## Tuning the volume per atom of AlGaO3 (Cm) by biaxial strain in the (001) plane

This search looks for the biaxial strain in the (001) plane that brings the volume per atom of AlGaO3 (Cm) to 10.37 Å³. A deviation of up to 0.03 Å³ is accepted. All runs use MACE-MPA-0 in MACE 0.3.16. The set of possible settings was limited to -2, -1, 0, +1 and +2 %.

Run one is at 0 %, with a result of 10.28 Å³. The value obtained so far is too low. Since stretching a crystal usually gives it more volume, the search moves to +1 %. This run gives 10.43 Å³. The settings 0 % and +1 % are neighbours, and their results bracket the target of 10.37 Å³. Both results miss the tolerance. The closest result, 10.43 Å³, comes from +1 %. Interpolating linearly between the two gives an estimate of about +0.6 %.